**Screening crystals that contain arsenic by band gap**

Here the question is which of 14 crystals that contain arsenic has a band gap of 2.659 eV, within 0.070 eV. To answer it, I calculate the band gap with PBE0 in VASP, one crystal at a time. The geometries were fixed in advance by a relaxation with PBE, and these calculations used them as they were.

The table below gives the mean atomic mass of each candidate, which is known in advance.

| candidate | structure | mean atomic mass (u) |
|---|---|---|
| AlIn4As5 | I-4 | 86.1 |
| KAsF6 | R-3 | 28.5 |
| In2AsP | P3m1 | 83.9 |
| B2SbAs | P3m1 | 54.6 |
| Cs4Sb3As3 | Cm | 112.2 |
| Al2AsP | P-4m2 | 40.0 |
| Al2Ga3As5 | I-4m2 | 63.8 |
| Ga2AsP | R3m | 61.3 |
| Ga3As2P | I-4m2 | 65.0 |
| Al6SbAsP4 | Cm | 40.2 |
| Al3In2Sb4As | Imm2 | 87.3 |
| AlGaIn2As4 | Fmm2 | 78.3 |
| In4As3P | P-43m | 89.4 |
| Al5GaAsP5 | Pmm2 | 36.2 |

Within crystals that contain arsenic, the earlier data show that a higher mean atomic mass usually means a smaller band gap. This guides which crystal I look at next.

My first calculation is for Al6SbAsP4, and it gives 2.078 eV.

The result lies below the target. Next I take KAsF6, with a lower mean atomic mass of 28.5 u, and obtain 7.984 eV.

From the last two results, a straight line suggests a mean atomic mass near 39.0 u. I take Al2AsP, the nearest of those left at 40.0 u, and obtain 2.627 eV.

That matches the target of 2.659 eV, and I stop after three runs.